The biaxial strain in the (010) plane at which TaNbVCN2 (Amm2) reaches a given density

At what biaxial strain in the (010) plane does the density of TaNbVCN2 (Amm2) come to 9.83 g/cm³, within 0.04 g/cm³? This is answered by calculations with PBEsol, carried out in VASP. The data set contains runs for -3, -1.5, 0, +1.5 and +3 %, and for no other settings.

The first setting tried is 0 %, and the result is 9.47 g/cm³.

At this point the value is too low. The search continues on the side given by the fact that stretching a crystal usually lowers its density, which leads to -3 % and a result of 9.83 g/cm³. That lies close enough to the target of 9.83 g/cm³, so no further runs are needed.